So for Si2GeO6 (C222), we're looking for the strain along [100] under uniaxial stress where the uniaxial stress comes out at -0.910 GPa, within 0.100 GPa. The runs are rigid-ion Morse, done in LAMMPS. We can't pick any setting we like. We can run at -1, -0.5, +0.5 and +1 %, and only there.

We start at -0.5 %. That gives -0.599 GPa.

So far the value is too high. We know that more stretching needs more tensile stress. So the next setting is -1 %. It gives -1.193 GPa.

-1 % and -0.5 % are neighbours. The target of -0.910 GPa lies between their results. Neither result is within the tolerance, though. The closest is -1 %, with -1.193 GPa. A straight line between the two reaches -0.910 GPa at about -0.76 %.